Problem: at which biaxial strain in the (111) plane does the electronic permittivity of AlP (zinc blende) reach 8.205, within 0.007? Calculations with PBE in Quantum ESPRESSO 7.5 answer this. All structures come from an earlier relaxation with PBEsol, a different method. The setting must be one of 0, +1, +2 and +3 %, as no other runs are possible.

At 0 %, the first run gives 8.130. Result of the first run: too low, at an extreme setting. That leaves the settings on one side only. Next: +1 %, which gives 8.160. The value moved toward the target without reaching it. Going further, to +3 %, gives 8.269. Next comes +2 %, the available setting nearest to +1.8 %, where a straight line through the last two runs reaches the target. It gives 8.206. That result is close enough to the target of 8.205, and the search stops after four runs.